In this example we search 10 crystals of space group P3m1 that contain germanium for a minimum direct gap of 0.48 eV, allowing 0.10 eV, and we calculate the minimum direct gap of one candidate at a time with PBE in VASP. As a guide, the following table gives the known mean atomic mass of each candidate.

| candidate | mean atomic mass (u) |
|---|---|
| Mg4GeSnO8 | 29.8 |
| MgGeO2 | 32.2 |
| BaSrCaMgGe2O8 | 40.2 |
| ZrTiGeO6 | 34.2 |
| GeSnC2 | 53.8 |
| HfSi2Ge3 | 75.4 |
| Zn3GeO4 | 41.6 |
| Si5Ge7 | 54.1 |
| MgGeAsN | 46.5 |
| Mg4HfGeO8 | 34.0 |

Earlier results for crystals of space group P3m1 that contain germanium show that those with a higher mean atomic mass mostly have a smaller minimum direct gap, and this guides our choice among the candidates.

Beginning with MgGeO2, we find a minimum direct gap of 1.75 eV. Since the result is too high, MgGeAsN comes next. Its mean atomic mass of 46.5 u is higher. The calculation gives 0.91 eV. A linear estimate from the last two results places the target near a mean atomic mass of 53.8 u. Among those left, GeSnC2 comes closest with 53.8 u, and the calculation gives 1.31 eV. Against the rule of thumb, the result for GeSnC2 moved away from the target, so the mean atomic mass alone does not settle the matter. We proceed with the next step. As the last result is too high, we pick Si5Ge7, whose mean atomic mass of 54.1 u is higher, and find 0.53 eV. This crystal thus meets the target of 0.48 eV within the tolerance, and the search is complete after four runs.